The volume per atom of LaMgScO4 (I4mm) is to be brought to 11.587 Å³ (tolerance 0.030 Å³) by varying the pressure. Each run uses MACE-MPA-0+D3(BJ) in MACE 0.3.16. Available settings for the runs: 0, 2, 4 and 8 GPa. No other values can be run.

Initial setting 0 GPa. Result: 12.269 Å³. With the value too high, 2 GPa is taken next, since pressure lowers the volume per atom. Obtained: 12.082 Å³. The last two runs, joined by a straight line, put the target near 7.3 GPa. At 8 GPa, the nearest setting, the result is 11.604 Å³. The target was 11.587 Å³, and this result is within tolerance. Done.

The table gives every run in order of execution.

| pressure (GPa) | volume per atom (Å³) |
|---|---|
| 0 | 12.269 |
| 2 | 12.082 |
| 8 | 11.604 |